This search goes through 10 antimony-doped crystals looking for a change in volume per atom of 1.428 % within 0.100 %. The change in volume per atom of each candidate comes from a separate PBEsol calculation in the unnamed plane-wave code. Each candidate's distance to the site's neighbours is known from previous calculations and is listed below.

```
candidate  crystal structure                      defect  mean distance to neighbours (Å)
Mg2SiO4               spinel  Sb-doped, cell of 56 atoms                           2.3051
Si2GeO6                   C2  Sb-doped, cell of 36 atoms                           1.9689
SiGe                    R-3m  Sb-doped, cell of 28 atoms                           2.6002
Cu3AsS4               Pmn2_1  Sb-doped, cell of 32 atoms                           2.5217
GeSn2Te4                 P-1  Sb-doped, cell of 35 atoms                           3.0469
SiGe4Sn5                 R3m  Sb-doped, cell of 30 atoms                           2.8184
MgCN2                   R-3m  Sb-doped, cell of 64 atoms                           2.4788
Zn3Ga2Se6                 R3  Sb-doped, cell of 33 atoms                           2.5668
Ti4Si5Ge3                 C2  Sb-doped, cell of 36 atoms                           2.7678
Pt4Si3Ge                  Pm  Sb-doped, cell of 32 atoms                           2.8029
```

The search draws on a trend seen in earlier results for antimony-doped crystals: a larger distance to the site's neighbours mostly comes with a smaller change in volume per atom. The first candidate is Sb-doped Si2GeO6, and its change in volume per atom comes out at 3.326 %. Above target. Going to a larger distance to the site's neighbours, we calculate Sb-doped MgCN2 (2.4788 Å) and get 2.982 %. We need to come down, so we try Sb-doped SiGe4Sn5, whose distance to the site's neighbours of 2.8184 Å is larger. The calculation gives 0.739 %. A straight line through the last two results puts the target at a distance to the site's neighbours of about 2.7141 Å. Of the candidates left, Sb-doped Ti4Si5Ge3 comes nearest with 2.7678 Å, and it gives 1.419 %. This is the crystal we were looking for, and the search ends here.